## Lattice thermal conductivity at 300 K of BP (zinc blende) as a function of pressure

The pressure required for BP (zinc blende) to have a lattice thermal conductivity at 300 K of 571.00 W/(m K), within a tolerance of 7.00 W/(m K), is found through a series of PBEsol calculations in VASP. Calculations are available only at the settings 0, 2, 4, 6 and 8 GPa.

At 6 GPa, the initial run gives 611.29 W/(m K).

To learn which way to move from a value above the target, a second calculation is carried out at 4 GPa. It gives 575.78 W/(m K). The target of 571.00 W/(m K) is thereby met within the tolerance, and the search ends after two runs.